Progress report: biaxial strain in the (010) plane and the in-plane stress of NaLaTi2O6 (Amm2)

My target is an in-plane stress of 3.892 GPa for NaLaTi2O6 (Amm2), with a tolerance of 0.900 GPa. I vary the biaxial strain in the (010) plane and calculate each setting with PBEsol in VASP. For this question I am limited to the settings -2.4, -1.2, +1.2 and +2.4 %, and I cannot place runs between them.

My first calculation was at -2.4 %. The result is -9.708 GPa. The value so far was too low. Since more stretching needs more tensile stress, I moved to -1.2 %, on the side this points to, and obtained -4.613 GPa.

A straight line through the last two runs reaches the target at about +0.8 %. The nearest available setting is +1.2 %, which gives 4.160 GPa. That is close enough to the target of 3.892 GPa, and the search ends here.